The question is which of 10 point defects in crystals that contain gallium has a substitution energy of 2.1 eV, within 0.1 eV. Candidates were calculated one after another with PET-OMat-S using UPET 0.3.1. Earlier calculations have provided the change in volume per atom for each candidate. These values are given below.

| candidate | crystal structure | defect | change in volume (%) |
|---|---|---|---|
| Al2GaInO6 | Cm | Hg-doped, cell of 30 atoms | 5.74 |
| GaIr | CsCl type | Al-doped, cell of 32 atoms | -0.25 |
| GaIn3As4 | R3m | Si-doped, cell of 32 atoms | 0.03 |
| Ga2InN3 | Cm | Pb-doped, cell of 24 atoms | 1.88 |
| Ti2Ga | P6_3/mmc | Sn-doped, cell of 36 atoms | 1.12 |
| AlGa2N3 | P6_3mc | Si-doped, cell of 36 atoms | -1.29 |
| Ga5As4P | Cm | In-doped, cell of 30 atoms | 1.50 |
| Al3Ga3SbAs5 | P3m1 | P-doped, cell of 36 atoms | -0.69 |
| GaFe3 | Fm-3m | Ge-doped, cell of 32 atoms | -0.36 |
| GaBP2 | R3m | Mg-doped, cell of 28 atoms | 0.52 |

For point defects in crystals that contain gallium, earlier results indicate that the substitution energy is mostly higher where the change in volume per atom is larger. This was taken into account when the candidates were chosen.

The search was begun with Hg-doped Al2GaInO6, for which 7.8 eV was obtained. The target having been exceeded, Sn-doped Ti2Ga was chosen for its smaller change in volume per atom of 1.12 %. Its calculation gave 0.3 eV. According to a linear estimate, a change in volume per atom of about 2.23 % is required. The nearest candidate left is Pb-doped Ga2InN3, at 1.88 %, which gave 2.1 eV. The search was accordingly concluded, this crystal being the one that was looked for.